**Screening aluminium-doped crystals that contain germanium for a target substitution energy**

Which of the 14 aluminium-doped crystals that contain germanium reaches a substitution energy of -1.65 eV, within 0.09 eV? To answer this, PET-MAD-S 1.6 calculations in UPET are run for one candidate at a time.

Earlier calculations give the change in volume per atom of each candidate, as listed below.

```json
[
  {"candidate": "Si7Ge5", "crystal structure": "Cm", "defect": "Al-doped, cell of 24 atoms", "change in volume (%)": 0.940},
  {"candidate": "Si4GeC3", "crystal structure": "Pmm2", "defect": "Al-doped, cell of 32 atoms", "change in volume (%)": 0.252},
  {"candidate": "SiGe2", "crystal structure": "C2/m", "defect": "Al-doped, +0.5% biaxial strain in the (001) plane, cell of 36 atoms", "change in volume (%)": 0.208},
  {"candidate": "GeSn3O8", "crystal structure": "Pmmm", "defect": "Al-doped, cell of 24 atoms", "change in volume (%)": -2.792},
  {"candidate": "Ni3IrSi3Ge", "crystal structure": "Pm", "defect": "Al-doped, cell of 32 atoms", "change in volume (%)": 0.358},
  {"candidate": "Si3Ge4Sn3", "crystal structure": "Cm", "defect": "Al-doped, cell of 30 atoms", "change in volume (%)": 0.552},
  {"candidate": "SiGe3", "crystal structure": "P3m1", "defect": "Al-doped, cell of 36 atoms", "change in volume (%)": 0.464},
  {"candidate": "Si3GeO8", "crystal structure": "Cmmm", "defect": "Al-doped, cell of 24 atoms", "change in volume (%)": 2.208},
  {"candidate": "Si7Ge3", "crystal structure": "Cm", "defect": "Al-doped, cell of 30 atoms", "change in volume (%)": 1.109},
  {"candidate": "CdCu2GeSe4", "crystal structure": "I-42m", "defect": "Al-doped, cell of 32 atoms", "change in volume (%)": -0.327},
  {"candidate": "Nb3Ge", "crystal structure": "Pm-3n", "defect": "Al-doped, cell of 32 atoms", "change in volume (%)": 0.246},
  {"candidate": "Ru2SiGe", "crystal structure": "P4/mmm", "defect": "Al-doped, cell of 32 atoms", "change in volume (%)": -0.348},
  {"candidate": "SiGeO4", "crystal structure": "Cmmm", "defect": "Al-doped, cell of 48 atoms", "change in volume (%)": 1.114},
  {"candidate": "SiGe7", "crystal structure": "Amm2", "defect": "Al-doped, cell of 32 atoms", "change in volume (%)": 0.170}
]
```

Among aluminium-doped crystals that contain germanium, a larger change in volume per atom has mostly gone with a higher substitution energy in earlier results. The choice of candidates follows this trend. The search opens with Al-doped Si7Ge3, which gives 0.49 eV. The value lies above the target, so the search turns to a smaller change in volume per atom and takes Al-doped Ru2SiGe, at -0.348 %. This gives -1.59 eV. That value lies close enough to -1.65 eV, and this crystal ends the search after two runs.